The minimum direct gap of 13 crystals of space group R3m is calculated one candidate after another with PBEsol in VASP 6.6.1, until one is within 0.090 eV of 1.374 eV. Values of the formation energy from earlier calculations are available for the candidates and are summarised below.

| candidate | formation energy (eV/atom) |
|---|---|
| Pb7Se3S4 | −0.545 |
| MgZnCd3Te5 | −0.458 |
| BaCaI2F2 | −2.767 |
| GeSe | −0.246 |
| Zr2AuIrSn2 | −0.783 |
| Zn5Te2S3 | −0.577 |
| NaSbSeO | −0.908 |
| Sc2B3N5 | −0.860 |
| CdS | −0.620 |
| Be3CdSe3S | −0.707 |
| GaIn4P5 | −0.221 |
| AlGaIn3N5 | −0.347 |
| MgCd3Se3S | −0.732 |

Earlier results for crystals of space group R3m show that those with a higher formation energy mostly have a smaller minimum direct gap. This was used to guide the choice. Starting with GeSe, the calculated minimum direct gap is 0.281 eV. Too low a value calls for a lower formation energy. The next candidate, NaSbSeO with −0.908 eV/atom, gives 1.754 eV. A straight line through the last two results puts the target at a formation energy of about −0.737 eV/atom. Of the candidates left, MgCd3Se3S comes nearest, with −0.732 eV/atom, and it gives 0.832 eV. A straight line through the last two results puts the target at a formation energy of about −0.835 eV/atom. Of the crystals left, Sc2B3N5 comes nearest, at −0.860 eV/atom, and gives 2.055 eV. The value is above the target, and Zr2AuIrSn2, with a higher formation energy of −0.783 eV/atom, is tried next. It gives 1.425 eV. With this result the search is complete: this crystal is the one required.